Target: Fermi velocity of 3.031 ×10⁵ m/s (tolerance 0.400 ×10⁵ m/s). Candidates: 8 crystals of space group R-3m. Method: SCAN, VASP, one candidate per run. Mean atomic mass of the candidates, known in advance:

| candidate | mean atomic mass (u) |
|---|---|
| GaPb | 138 |
| InPb | 161 |
| TlPb | 206 |
| TiAl | 37 |
| RhRu | 102 |
| Sc2SeS | 50 |
| VMoC2 | 43 |
| RhIr | 148 |

The choice of the next candidate follows a trend seen in earlier results for crystals of space group R-3m: a higher mean atomic mass mostly comes with a higher Fermi velocity. RhRu is calculated first. Result: 5.827 ×10⁵ m/s. Above target. A candidate with a lower mean atomic mass is taken: Sc2SeS, mean atomic mass = 50 u, giving 4.209 ×10⁵ m/s. This is too high, so a crystal with a lower mean atomic mass is next: TiAl, with 37 u. It gives 2.827 ×10⁵ m/s. Search complete: this crystal meets 3.031 ×10⁵ m/s.